# Finding the biaxial strain in the (0001) plane that gives BiSbTe3 (R3m) a target volume per atom

At which biaxial strain in the (0001) plane does the volume per atom of BiSbTe3 (R3m) reach 32.01 Å³, within 0.05 Å³? This is answered here by calculations with PBE+D3(BJ) in the unnamed plane-wave code. For reference, the available settings are -2.25, -1.5, -0.75 and 0 %, and no others.

At 0 %, the first calculation yields 32.55 Å³. A value that is too high calls for a change of setting, and stretching a crystal usually gives it more volume. The next choice is -1.5 %, with a result of 32.10 Å³. The last step went the right way but not far enough, so the next run is at -2.25 %, further on. It gives 31.86 Å³. Between -2.25 % and -1.5 %, two adjacent settings, the result passes the target of 32.01 Å³ without landing within the tolerance. The nearer one is -1.5 %, which gives 32.10 Å³. A linear estimate places the target at about -1.78 %.